# Tuning the volume per atom of EuPdPtAs2 (P4/nmm) through the biaxial strain in the (001) plane

This search seeks the biaxial strain in the (001) plane for which the volume per atom of EuPdPtAs2 (P4/nmm) equals 20.4 Å³ within 0.1 Å³. All runs are PBE calculations in VASP. Only the settings -3, -1.5, 0, +1.5 and +3 % are available for calculation.

Run 1 is at -1.5 % and gives 19.7 Å³. The last result was too low. The relevant physical fact is that stretching a crystal usually gives it more volume. Accordingly, +1.5 % was chosen next. This run gave 20.1 Å³. A straight line through the last two runs reaches the target at about +3.7 %. The nearest available setting is +3 %, which gives 20.4 Å³. The deviation from 20.4 Å³ is within the tolerance. In total, the search took three runs.